We seek the share of In replaced by Al for which the calculated volume per atom of InP (zinc blende) equals 22.1 Å³ within 0.3 Å³. All runs use PBE in VASP. Only the settings 0, 25, 50, 75 and 100 % can be computed.

A first calculation at 0 % gives 26.4 Å³.

An extreme setting was used first, and the value it produced is above the target. Because no setting lies further out, the search proceeds inward to 50 %, which gives 23.4 Å³.

A straight line through the last two points puts the target near 72 %. We run at 75 %, the nearest available setting, and obtain 22.1 Å³.

This is within the tolerance, so the search ends.